At which share of Zn replaced by Cu does the distance to the site's neighbours of Zn5CdTeSe5 (Cm) come to 2.4140 Å, within 0.0008 Å? Calculations with PET-OMat-S+D3(BJ) in UPET 0.3.1 answer this. For this exercise, the available settings are limited to 0, 6.67, 10 and 20 %.

Starting at 6.67 %, the result is 2.4164 Å. The value is too high. One run alone does not tell the direction, so we try 20 % next and get 2.4080 Å. The last two runs, joined by a straight line, point to about 10.5 %. At 10 %, the nearest setting available, the result is 2.4145 Å. This result lies within the tolerance, and the search ends here.

To summarise, the next table shows all of these runs in the order they were performed.

```
share replaced (%),mean distance to neighbours (Å)
6.67,2.4164
20,2.4080
10,2.4145
```